## A survey of crystals that contain carbon for a chosen volume per atom

Calculations with PBE in VASP are used to identify which of 11 crystals that contain carbon reaches a volume per atom of 28.42 Å³, within 0.80 Å³, by taking the candidates one at a time. Each candidate's mean atomic mass, known beforehand, appears in the table that follows.

\begin{tabular}{lrr}
\hline
candidate & structure & mean atomic mass (u) \\
\hline
Sb3C & ReO3 type & 94.3 \\
NiC6 & P1 & 18.7 \\
Cs2RhC & P6/mmm & 95.2 \\
Si2C3 & P1 & 18.4 \\
Zr2Si2C & Pm & 50.1 \\
HfC5 & P-62m & 39.8 \\
W2MoC4 & Cmmm & 73.1 \\
Al3C4 & P4/mmm & 18.4 \\
La3Hf2C4 & P6/mmm & 91.3 \\
Na2C & I4/mmm & 19.3 \\
CdSb2C & P-4m2 & 92.0 \\
\hline
\end{tabular}

Since earlier results for crystals that contain carbon show that a higher mean atomic mass mostly goes with a larger volume per atom, the mean atomic mass of each candidate serves as a guide in choosing which one to try.

Taking NiC6 first, we obtain 8.29 Å³.

Being below the target, the result points toward a higher mean atomic mass, so we calculate Cs2RhC (95.2 u) and find 30.82 Å³.

If the last two results are joined by a straight line, the target falls at a mean atomic mass of about 87.1 u. The nearest candidate still available is La3Hf2C4, at 91.3 u, with a result of 28.63 Å³.

This crystal is therefore the one the search was looking for.